Our aim is a density of 3.119 g/cm³ for CuAg2C3S3N3 (Cm), within 0.009 g/cm³. The setting to vary is the biaxial strain in the (001) plane, and each run is a PBEsol calculation in VASP. Runs can be done at 0, +1.2, +2.4 and +3.6 %, but not at any setting in between or beyond.

The search begins at 0 %, with a result of 3.175 g/cm³. Physics helps here: stretching a crystal usually lowers its density. As the current value is too high, we move to +2.4 %. The result is 3.058 g/cm³.

Drawing a straight line through the last two points puts the target near +1.1 %, so we run at +1.2 %, the closest setting available, and get 3.116 g/cm³. This lies within the tolerance, and we stop here after three runs.